We want the volume per atom of InSb (zinc blende) to come to 33.709 Å³, within 0.020 Å³, and ask which strain along [110] under uniaxial stress achieves this. The answer comes from LDA calculations in VASP. We can carry out runs at 0, +1.2, +2.4 and +3.6 % and at no other settings.

We begin at +1.2 % and obtain 33.863 Å³. So far the value is too high. Physics gives a clear hint here: stretching a crystal usually gives it more volume. Following that hint, we move to 0 % and obtain 33.705 Å³. That is close enough to the target of 33.709 Å³, so we stop. An exact value of 33.709 Å³ would lie, by interpolation, at about +0.03 %.